Which of 10 crystals of space group R3 that contain oxygen has a Debye temperature of 348 K, within 10 K? The Debye temperature is calculated with MACE-MPA-0 in MACE 0.3.16, one candidate at a time.

Each candidate's mean atomic mass is known beforehand and shown in the table below.

```
candidate,mean atomic mass (u)
LaSc2AlO6,35
MgHfAl2O6,35
Ti2MnCdO6,36
Ta2PbO6,74
Ni2PtTeO6,54
In3BiO6,65
SrAl2SnO6,36
YAl2GaO6,31
Li2TaSbO6,41
ZnSn2PbO6,61
```

For crystals of space group R3 that contain oxygen, earlier results indicate that the Debye temperature is mostly lower where the mean atomic mass is higher, which informs the choice of candidate.

The search begins with Li2TaSbO6, which gives 569 K. Too high. Next comes Ta2PbO6, whose mean atomic mass is higher at 74 u, and it gives 342 K. The search is complete, since this crystal's result is within the tolerance.